The aim is to find the biaxial strain in the (010) plane at which the mean nearest-neighbour distance of TiTa3Mo4 (Cmm2) reaches 2.724 Å, within 0.002 Å. This is determined by a series of r2SCAN calculations in VASP. Calculations are available only at the following settings: -0.5, 0, +0.5 and +1 %.

The first run, at 0 %, gives 2.709 Å.

So far the value is too low. It is known that stretching a crystal usually moves its atoms apart. The search therefore moves to +1 %, and the result is 2.739 Å.

The last two results, joined by a straight line, point to about +0.50 %. Calculation at the nearest available setting, +0.5 %, returns 2.724 Å.

This value satisfies the tolerance, and the search therefore ends.